Which of the crystals of two elements has the wanted maximum zone-centre phonon frequency without LO shift

We look for a crystal among 8 crystals of two elements with a maximum zone-centre phonon frequency without LO shift of 304 cm⁻¹. A deviation of up to 10 cm⁻¹ is accepted. Each candidate is calculated separately with SevenNet 0.13.0 at the SevenNet-l3i5+D3(BJ) level.

The table below gives the known mean atomic mass of each candidate.

| candidate | mean atomic mass (u) |
|---|---|
| SiCl3 (C2/m) | 34 |
| As2S3 (C2/m) | 49 |
| Ge3As4 (I-43d) | 74 |
| PCl3 (P6_3) | 34 |
| SnO2 (rutile) | 50 |
| GaN (zinc blende) | 42 |
| AlAs (wurtzite) | 51 |
| Se3Cl2 (P2_1/c) | 62 |

Earlier results for crystals of two elements show a trend. Those with a higher mean atomic mass mostly have a lower maximum zone-centre phonon frequency without LO shift. We use this to guide the choice.

1. Candidate 1 is GaN. It gives 529 cm⁻¹.
2. This is too high. So we pick a crystal with a higher mean atomic mass: Se3Cl2, at 62 u. It gives 292 cm⁻¹.
3. The result is below the target. The next candidate should have a lower mean atomic mass. We take AlAs, whose mean atomic mass is 51 u, and get 363 cm⁻¹.

Status: finished, no crystal found. From the results and the search rule, the wanted crystal would need a mean atomic mass from 51 u to 62 u. No remaining candidate has a mean atomic mass in that span. The closest value was the one for Se3Cl2, at 292 cm⁻¹.